Which of 12 crystals of four elements has a formation energy of -1.732 eV/atom, within 0.090 eV/atom? The formation energy is calculated for one candidate at a time with PBE+D3 in SIESTA. Listed below is the mean nearest-neighbour distance for each candidate, as found in earlier calculations.

```
candidate	structure	mean nearest-neighbour distance (Å)
Na6AsPS8	P-4	2.421
Al2Ga2SiO8	C2/m	1.833
Ba2H3Se6N	P-62m	1.942
CsRb6Na5O12	Pmm2	2.100
MgZnAl4O8	F-43m	1.937
Mg3SiSn2N6	P31m	1.926
SiSnPb2O6	R-3	2.025
AlBPN	P-6m2	1.841
Sr2H3NO6	P-62m	1.356
Al2InAsP2	I-4m2	2.438
AlGaIn2P4	Cm	2.426
Ga4TeSeS2	P3m1	2.469
```

Among crystals of four elements, a larger mean nearest-neighbour distance has mostly gone with a higher formation energy in earlier results, and the search uses this as a guide.

For CsRb6Na5O12, the first candidate, the result is -1.167 eV/atom. Since the result is too high, the next candidate has a smaller mean nearest-neighbour distance. AlBPN, with 1.841 Å, gives -0.509 eV/atom. Contrary to the rule of thumb, the result for AlBPN is further from the target. The mean nearest-neighbour distance alone does not settle the matter, and the search proceeds. With the value above the target, Sr2H3NO6 is tried next for its smaller mean nearest-neighbour distance of 1.356 Å. The result is -1.718 eV/atom. The target is met by Sr2H3NO6, at -1.718 eV/atom.